A band gap of 3.02 eV, within 0.01 eV, was sought for ZnAlGaSe4 (I-4) by varying the pressure. All runs were performed with HSE06@PBE in GPAW. Prior to these calculations, the structures were relaxed with r2SCAN. Calculations can be performed only at the following settings: 0, 0.5, 1 and 2 GPa.

The first run, at 0 GPa, gave 2.88 eV. Since the first run, at the outermost setting, gave too low a value, only one direction was left open. Accordingly, 0.5 GPa was examined next, and 2.92 eV was obtained. According to a straight line through the two latest results, the target lies at about 1.75 GPa. At 2 GPa, the nearest possible setting, 3.02 eV was obtained. This lies within the tolerance, and the search was ended after three runs.

The table below gives every run in the sequence in which it was carried out.

```
pressure (GPa)  band gap (eV)
0                        2.88
0.5                      2.92
2                        3.02
```